For ScAl2InO6 (R3), the share of Al replaced by Ga required to bring the mean nearest-neighbour distance to 1.977 Å, within 0.002 Å, was established by a series of PBE calculations with Quantum ESPRESSO. Runs can be performed only at the settings 0, 25, 50, 75 and 100 %, and no intermediate values are accessible.

The first calculation, performed at 100 %, yielded 1.987 Å. The first run sat at the edge of the available settings and exceeded the target. The search therefore moved inward to 50 %, where the result was 1.964 Å. Linear estimation from the last two runs gives approximately 78 %. The calculation was therefore performed at 75 %, the nearest setting available, and gave 1.976 Å. With this value, the target is reproduced within the tolerance, and the search was terminated.